The target is a shear modulus of 22.29 GPa, within 2.00 GPa, and the candidates are 12 crystals of space group I-4. Calculations with PET-OMat-S in UPET are run for one of them at a time. For each candidate the volume per atom is known from earlier calculations, and the values are as follows.

```
candidate,volume per atom (Å³)
LiAl2AgTe4,30.992
Na4VO4,18.017
ZrSi4GeN8,11.026
VPO4,17.987
Be2SiGeAs4,19.832
Si9C,17.882
Al2CuAgS4,20.101
HfZnCu2S4,20.115
Li2BeSnS4,20.039
Mg4HgTe5,35.005
NaAl2AgTe4,33.234
ZnAu2GeTe4,30.971
```

Among crystals of space group I-4, a larger volume per atom has mostly gone with a lower shear modulus in earlier results. We use this to decide which candidate to try.

We start with NaAl2AgTe4, which gives 8.62 GPa. The result falls short of the target. Next comes ZnAu2GeTe4, with a smaller volume per atom of 30.971 Å³, and it gives 17.58 GPa. The value falls short, so we go to HfZnCu2S4, whose volume per atom of 20.115 Å³ is smaller. We obtain 21.30 GPa. With this crystal the target of 22.29 GPa is met, and the search ends after three runs.